**Target lattice parameter c for TiTaW2 (P2/m): a scan over share of W replaced by Bi**

This search looks for the share of W replaced by Bi that brings the lattice parameter c of TiTaW2 (P2/m) to 5.30 Å. A deviation of up to 0.01 Å is accepted. All runs use PBEsol in the unnamed code. Calculations could be carried out at 0, 6.25, 12.5 and 25 % and at no other settings.

The starting point is 25 %. It gives 5.49 Å. Since the first setting lies at one end of the range, a result that is too high leaves only one side open. The search moves to 6.25 %. This run gives 5.30 Å. This value meets the target of 5.30 Å within the tolerance. The search is complete.